# A search among hafnium-doped crystals for a given substitution energy

Which of 13 hafnium-doped crystals has a substitution energy of -2.246 eV, within 0.100 eV? The substitution energy is calculated for one candidate at a time, with r2SCAN in VASP 6.6.1.

Earlier calculations report the distance to the site's neighbours for all candidates. The values are collected in the following table.

```
candidate  crystal structure                      defect  mean distance to neighbours (Å)
TiTaC2                P4/mmm  Hf-doped, cell of 32 atoms                           2.2516
LiZrAlPd               F-43m  Hf-doped, cell of 32 atoms                           2.7286
YB2                   P6/mmm  Hf-doped, cell of 24 atoms                           2.6282
ScPtSb          half-Heusler  Hf-doped, cell of 48 atoms                           2.6930
ZnO                 wurtzite  Hf-doped, cell of 36 atoms                           1.9673
YB6                    Pm-3m  Hf-doped, cell of 56 atoms                           2.9906
NbAlO4                  C2/m  Hf-doped, cell of 36 atoms                           2.0588
Sc5AlN6                 C2/m  Hf-doped, cell of 24 atoms                           2.1993
ZrB2                  P6/mmm  Hf-doped, cell of 24 atoms                           2.5348
Zr3TiO8                I-42m  Hf-doped, cell of 48 atoms                           2.1849
ZrNb2CN2                Immm  Hf-doped, cell of 30 atoms                           2.2401
CdAs2                 I4_122  Hf-doped, cell of 24 atoms                           2.6441
ScIr2            cubic Laves  Hf-doped, cell of 24 atoms                           3.0818
```

Earlier results for hafnium-doped crystals show a trend. Those with a larger distance to the site's neighbours mostly have a higher substitution energy. We use this to guide the choice. The search begins with Hf-doped LiZrAlPd. Its substitution energy is 0.134 eV. The result is above the target. The next choice is Hf-doped Zr3TiO8, with a smaller distance to the site's neighbours of 2.1849 Å. It gives -0.299 eV. The value exceeds the target. Hf-doped ZnO, whose distance to the site's neighbours is smaller at 1.9673 Å, is calculated next. It gives -2.201 eV. The value fits the target within the tolerance. The search ends after three runs.